Selecting a crystal from crystals that contain silicon by its maximum zone-centre phonon frequency without LO shift

Which of 13 crystals that contain silicon has a maximum zone-centre phonon frequency without LO shift of 297.74 cm⁻¹, within 30.00 cm⁻¹? I calculate the maximum zone-centre phonon frequency without LO shift with r2SCAN in VASP 6.6.1, one candidate at a time.

For each candidate, the mean nearest-neighbour distance from earlier calculations is:

```
candidate             mean nearest-neighbour distance (Å)
Nb3Si (Cu3Au type)                                 2.8845
Cd2SiO4 (I4/mmm)                                   1.9330
NbPtSi (Pnma)                                      2.4858
CdSiP2 (I-42d)                                     2.3323
In2Si (antifluorite)                               2.9061
CoSi (CsCl type)                                   2.3925
CeRu2Si2 (I4/mmm)                                  2.5412
SiO2 (P3_221)                                      1.6125
SiC (P-3m1)                                        1.8244
ZrSi3C4 (Amm2)                                     1.9222
SiGe (P-6m2)                                       2.3805
Si7C (P-4m2)                                       2.2171
HfWSi (Pnma)                                       2.5793
```

Earlier results for crystals that contain silicon show that those with a larger mean nearest-neighbour distance mostly have a smaller value of maximum zone-centre phonon frequency without LO shift. I use this to choose the next candidate.

For Si7C, the first candidate, the maximum zone-centre phonon frequency without LO shift comes out as 589.70 cm⁻¹. Too high, so I move to a larger mean nearest-neighbour distance and pick HfWSi (2.5793 Å). The result is 417.97 cm⁻¹. From the last two results, a linear estimate puts the target at a mean nearest-neighbour distance of about 2.8329 Å. Among the remaining crystals, Nb3Si is closest with 2.8845 Å. It gives 291.78 cm⁻¹. This is the crystal I was looking for, so the search ends here.